A target elastic constant C13 among crystals of space group I-4 that contain nitrogen

The candidates are 12 crystals of space group I-4 that contain nitrogen. The goal is an elastic constant C13 of 137.1 GPa, within 2.0 GPa. Each candidate is calculated separately with PBEsol in the unnamed code. Each candidate has a mean nearest-neighbour distance from earlier calculations. These values are collected in the following table.

```
candidate  mean nearest-neighbour distance (Å)
ZnBeGe2N4                               1.8372
Zn2GaPN4                                1.7868
Ca2SiGeN4                               1.9343
ScAl2InN4                               1.9576
SiGe5N8                                 1.8071
Cd2SiGeN4                               1.8926
Ba2SiGeN4                               2.0244
Mg2SiGeN4                               1.8546
Al4GaN5                                 1.8991
Mg2SiSnN4                               1.8849
MgGa2GeN4                               1.9195
Al5AsN4                                 1.9565
```

Earlier results for crystals of space group I-4 that contain nitrogen show that those with a larger mean nearest-neighbour distance mostly have a lower elastic constant C13. This guides the choice of candidates.

1. SiGe5N8 is calculated first. It gives 163.1 GPa.
2. The target is lower than this result. The next choice is Cd2SiGeN4, whose mean nearest-neighbour distance is larger, at 1.8926 Å. It gives 145.1 GPa.
3. A linear estimate from the last two results points to a mean nearest-neighbour distance of about 1.9306 Å. The closest remaining candidate is Ca2SiGeN4, with 1.9343 Å. Its result is 99.7 GPa.
4. The linear estimate through the last two points is a mean nearest-neighbour distance of about 1.8999 Å. No remaining candidate matches it exactly. Al4GaN5 is nearest, at 1.8991 Å, and gives 155.3 GPa.
5. The last two results define a straight line in mean nearest-neighbour distance. This line meets the target near 1.9106 Å. MgGa2GeN4 is nearest to that, at 1.9195 Å, and gives 137.2 GPa.

The sought crystal has been found. No further candidates are checked.